Among 8 crystals that contain chlorine, we seek an elastic constant C12 of 24.20 GPa, within 0.40 GPa. Each trial is one vdW-DF-C09 calculation in SIESTA.

From earlier calculations, the candidates have the following values of mean nearest-neighbour distance.

\begin{tabular}{lrr}
\hline
candidate & structure & mean nearest-neighbour distance (Å) \\
\hline
MnCl2 & R-3m & 2.52 \\
MgCl2 & CdI2 type & 2.52 \\
CdCl2 & R-3m & 2.64 \\
CdCl2 & CdI2 type & 2.64 \\
HgCl2 & R-3m & 2.69 \\
CaCl2 & R-3m & 2.74 \\
ZnCl2 & R-3m & 2.46 \\
Cs2ClF & P4/mbm & 3.00 \\
\hline
\end{tabular}

Earlier results for crystals that contain chlorine show that a larger mean nearest-neighbour distance mostly goes with a lower elastic constant C12. This guides the choice.

1. Candidate 1 is CdCl2 (R-3m), which gives 22.57 GPa.
2. Too low, so the next pick has a smaller mean nearest-neighbour distance: MnCl2, 2.52 Å, giving 23.99 GPa.

This crystal meets the tolerance and ends the search.